For CaCoNiAs2 (I-4m2), the question is which biaxial strain in the (110) plane yields a strain normal to the plane of -2.23 % within 0.30 %. Calculations with PBEsol, carried out in VASP, provide the answer. It should be kept in mind that the calculations were restricted to -2, -1, +1 and +2 %.

Starting at -1 %, the result is 1.40 %.

The current value is too high, and the physics offers a clear guide here: a crystal that is stretched in a plane usually gets thinner across it. Following this, the search turns to +2 %, where the value is -2.20 %. This meets the target of -2.23 % within the tolerance, which concludes the search after two runs.